Sought is the biaxial strain in its plane at which Hf2GeSnO6 (single layer) has an effective hole mass of 1.508 mₑ (within 0.010 mₑ). Calculations with PBEsol in CP2K 2026.2 are used for this. All structures had been relaxed beforehand, with r2SCAN. Runs can be performed at the following settings only: 0, +0.5, +1 and +1.5 %.

The search is started at +1.5 %, where 1.311 mₑ results. Too low a value was returned by the first run, made at an extreme setting. This left settings on a single side, of which +1 % was taken next. It gave 1.370 mₑ.

About −0.17 % is obtained as a linear estimate from the last two runs. 0 % is the nearest setting available, and 1.510 mₑ is found there. Since the tolerance is satisfied, the search stops at this point, after three runs.

All runs described above are listed in the table below, in the order in which they were carried out.

| strain (%) | hole mass (mₑ) |
|---|---|
| 1.5 | 1.311 |
| 1 | 1.370 |
| 0 | 1.510 |